The target is a volume per atom of 12.333 Å³ for CoGe (R-3m), to within 0.008 Å³. The setting varied is biaxial strain in the (11-20) plane, and each run uses PBEsol in VASP. Of all possible settings, only -0.5, 0, +0.5 and +1 % are covered by calculations.

Starting at 0 % yields 12.280 Å³. It is known that stretching a crystal usually gives it more volume. With the current value too low, the next run uses +1 % and yields 12.386 Å³.

The last two runs, joined by a straight line, point to roughly +0.50 %. +0.5 % is the closest setting available and yields 12.330 Å³. With that, the result lies within the tolerance, and the search stops after three runs.